This section searches 12 crystals that contain barium for one with an electronic permittivity of 4.967, to within 0.080. Candidates are calculated one at a time with PBE in VASP 6.6.1. Earlier calculations provide the minimum direct gap of each candidate, and the table below summarises them.

| candidate | structure | minimum direct gap (eV) |
|---|---|---|
| BaCaZr2O6 | Cmmm | 3.3 |
| Ba2Cl2O | Cmmm | 3.1 |
| Ba2ScNbO6 | Fm-3m | 2.7 |
| Ba2LiReO6 | Fm-3m | 1.9 |
| BaNa2MgPNO8 | P3 | 4.5 |
| BaO | NiAs type | 2.6 |
| BaCaHfTiO6 | F-43m | 2.4 |
| Ba2MgWO6 | Fm-3m | 2.9 |
| BaSrHfPbO6 | Pmm2 | 1.5 |
| BaZrSnPbO6 | F-43m | 3.1 |
| Ba2ScTaO6 | Pmm2 | 1.6 |
| BaCSNCl | P2_1/m | 4.2 |

Earlier results for crystals that contain barium indicate that a larger minimum direct gap mostly goes together with a lower electronic permittivity. The choice of candidates was based on this. As a starting point, Ba2LiReO6 is calculated, giving an electronic permittivity of 4.717. The value falls short of the target, and the search therefore moves to a smaller minimum direct gap. For Ba2ScTaO6, with a minimum direct gap of 1.6 eV, the result is 4.970. Since this lies within the tolerance, the crystal in question is the one sought, and the search stops after two runs.